For LaYAl2O6 (P4/mmm), the pressure giving a lattice parameter a of 3.7126 Å, within 0.0010 Å, is located through MACE-MPA-0+D3(BJ) calculations in MACE. Only the following settings are available for runs: 0, 1.5, 3 and 4.5 GPa.

A first calculation at 3 GPa yields 3.7210 Å. The value is too high. Since pressure usually shortens the lattice parameters, the next run uses 4.5 GPa, which gives 3.7123 Å. With this result inside the tolerance, the search ends. It took two runs.